# Finding the share of Sn replaced by Bi that gives Sn2Se3S (P3m1) the wanted lattice parameter a

This search looks for the share of Sn replaced by Bi that brings the lattice parameter a of Sn2Se3S (P3m1) to 3.812 Å, within 0.001 Å, using PBE+D3(BJ) in the unnamed plane-wave code. Runs are possible only at 0, 5.56, 12.5 and 25 %.

Run one is at 25 % and gives 3.824 Å. First run at an end of the range: too high. Remaining settings all lie on one side, and 5.56 % is next, with 3.811 Å. This is within the tolerance, so the search ends. Between the runs, exactly 3.812 Å corresponds to about 7.06 %.